This section determines the strain along [11-20] under uniaxial stress at which the volume per atom of TiW2MoS8 (P3m1) reaches 16.80 Å³, within 0.03 Å³, using GFN1-xTB calculations in tblite 0.8.0. Runs can be carried out at -3, -1.5, 0, +1.5 and +3 %, and at no other setting.

The opening run is made at +3 % and gives 17.38 Å³. It is known that stretching a crystal usually gives it more volume. As the result so far is too high, the search moves to +1.5 %, where the value is 17.22 Å³. Following a straight line through the two latest results leads to about -2.4 %. The nearest setting, -3 %, produces 16.73 Å³.

As -3 % and +1.5 % give results on either side of the target, the next setting is 0 %. It yields 17.06 Å³. With the target bracketed by -3 % and 0 %, the search continues at -1.5 %, where the result is 16.90 Å³. The search ends without a setting that satisfies the tolerance. The results for -3 % and -1.5 %, adjacent among the available settings, bracket the target of 16.80 Å³ without falling within the tolerance of it. The closest result is 16.73 Å³, obtained with -3 %. A straight line between the two results meets the target near -2.4 %.